### The Young's modulus across crystals of space group Pm-3m that contain nitrogen and the choice of a candidate

In this protocol the Young's modulus of 9 crystals of space group Pm-3m that contain nitrogen is calculated one crystal after the other with PBE in VASP until one of them reaches 323.17 GPa within 10.00 GPa. The table below gives, for each candidate, the formation energy obtained in earlier calculations.

\begin{tabular}{lr}
\hline
candidate & formation energy (eV/atom) \\
\hline
TlCo3N & 0.167 \\
Ti3NbN4 & -1.552 \\
V3InN4 & -0.349 \\
Zr3NbN4 & -1.561 \\
Nb3AlN4 & -0.845 \\
Sc3InN4 & -1.307 \\
Hf3NbN4 & -1.567 \\
Nb3MoN4 & -0.775 \\
Ti4CN3 & -1.553 \\
\hline
\end{tabular}

Earlier results for crystals of space group Pm-3m that contain nitrogen show that those with a higher formation energy mostly have a lower Young's modulus, and this guides the choice of the next candidate.

The first candidate is Nb3AlN4, for which the Young's modulus comes out as 202.43 GPa.

Since the result lies below the target, we turn to a crystal with a lower formation energy, namely Hf3NbN4 at −1.567 eV/atom. It gives 381.98 GPa.

From the last two results on a straight line, the target lies at about −1.331 eV/atom in formation energy. The run on Sc3InN4 (−1.307 eV/atom) gives 317.00 GPa.

Since the value falls inside the tolerance, the search ends here with this crystal as the one sought.